For Ga4SbAs2P (P-42m), the biaxial strain in the (001) plane is sought at which the density comes to 4.88 g/cm³ (within 0.01 g/cm³). The runs use PBE in VASP 6.6.1. Runs are possible only at the following settings: 0, +1, +2 and +3 %.

First run: 0 %, giving 4.93 g/cm³. +1 % is chosen next, because the value is too high and stretching a crystal usually lowers its density. It gives 4.87 g/cm³. That is within the tolerance. The search stops here, after two runs.